### Setting the band gap of B4AsP3 (I-42m) by varying the strain along [001] under uniaxial stress

Which strain along [001] under uniaxial stress gives B4AsP3 (I-42m) a band gap of 0.760 eV, allowing 0.030 eV? The answer comes from calculations with AM05, run in ABINIT. The geometries are those obtained by relaxing each crystal with PBEsol. Runs can only be done at -3, -2, -1 and 0 %. Nothing in between is available.

At 0 %, the first calculation yields 1.099 eV. With the first run at an extreme setting giving too high a value, there was only one way to go, and -2 % was run next, giving 0.767 eV. This meets the tolerance, which ends the search after two runs.